Find the biaxial strain in the (010) plane that brings the band gap of SiGeSn2O8 (Cmm2) to 2.15 eV within 0.04 eV. Calculations use PBEsol in GPAW 26.7.0. Restrict the search to -3.6, -2.4, -1.2 and 0 %, since these are the only settings at which runs can be carried out.

We start at 0 % and obtain 1.44 eV.

Since the first run was already at an end of the range and came out too low, all remaining settings lie on one side. -1.2 % is next and gives 1.68 eV.

A straight line through the last two runs reaches the target at about -3.5 %. The nearest available setting is -3.6 %, which gives 2.16 eV.

This is within the tolerance of the target, so the search ends here.